Calculations with PBEsol in VASP are used to identify the strain along [010] under uniaxial stress that brings the uniaxial stress of Si4Ge5Sn (Cm) to 1.94 GPa, within 0.20 GPa. Results can be obtained at -1.5, -0.75, +0.75 and +1.5 %, and at no other settings.

At -0.75 %, the first run produces a value of -0.95 GPa.

The result so far is too low. The relation that more stretching needs more tensile stress determines the side on which the search continues, and the calculation at +1.5 % yields 1.91 GPa.

With this result the target of 1.94 GPa is met within the tolerance, and the search is complete.